I want the pressure at which the minimum direct gap of RbLaO2 (R-3m) reaches 2.93 eV, within 0.01 eV. I calculate it with LDA in CP2K. Runs are possible at 0, 2.5, 5 and 7.5 GPa only.

At 0 GPa the result is 3.11 eV. I started at one end of the available settings and the value was too high. Every remaining setting lies on one side. With 2.5 GPa the value is 3.02 eV.

From a straight line through the last two runs: about 5.0 GPa. Next run at 5 GPa, the closest I can use. Result: 2.93 eV. That is within the tolerance, so I stop here.